Which of 15 crystals that contain copper has a mean nearest-neighbour distance of 2.5681 Å, within 0.0300 Å, was determined by calculating the mean nearest-neighbour distance of the candidates one by one with MACE-MPA-0 in MACE.

The following table gives the known mean atomic mass for each candidate.

| candidate | structure | mean atomic mass (u) |
|---|---|---|
| TaCuO3 | Cmcm | 58 |
| Al5Ni3CuRu | P4mm | 48 |
| CaCu2PbSe4 | I-4 | 86 |
| Al2CuAuSe4 | I-4 | 79 |
| Al2Ni2CuPt | P-4m2 | 72 |
| ZnNi2Cu | Heusler | 62 |
| InCu2 | P6_3/mmc | 81 |
| RbTiCuN2 | P-4m2 | 45 |
| CaCu2GeSe4 | I-4 | 69 |
| AlCo4CuSe8 | F-43m | 68 |
| CuBiSe2 | R3m | 108 |
| Ba2CuO3 | Immm | 64 |
| LiCu7O4 | C2/m | 43 |
| AlCu2W | Heusler | 84 |
| Co10NiCu | P3m1 | 59 |

The choice of the next candidate was based on earlier results for crystals that contain copper, according to which a higher mean atomic mass is mostly accompanied by a larger mean nearest-neighbour distance.

The first candidate was TaCuO3, for which a mean nearest-neighbour distance of 1.9070 Å was obtained. A crystal with a higher mean atomic mass was required, since the result was too low. For CuBiSe2, with 108 u, the calculation yielded 2.5756 Å. This crystal matches the target of 2.5681 Å within the tolerance and was accordingly taken as the result of the search.